The question is at which thickness of a film with (001) faces the surface energy of TiC (rock salt) reaches 1.784 J/m², within 0.003 J/m². Calculations with r2SCAN in the unnamed plane-wave code provide the answer. Only the settings 4.3, 8.6, 12.9 and 17.2 Å can be examined, as the runs are restricted to these values.

The search begins at 17.2 Å, where the value is 1.778 J/m². With the first run placed at one end of the range of settings and its result too low, the remaining candidates all lay on one side, and the following run, at 8.6 Å, gave 1.819 J/m². Since the target falls between the values obtained at 8.6 Å and 17.2 Å, the setting 12.9 Å is tried next, yielding 1.786 J/m². The result of 1.786 J/m² at 12.9 Å lies within the tolerance, and the search ends after three runs.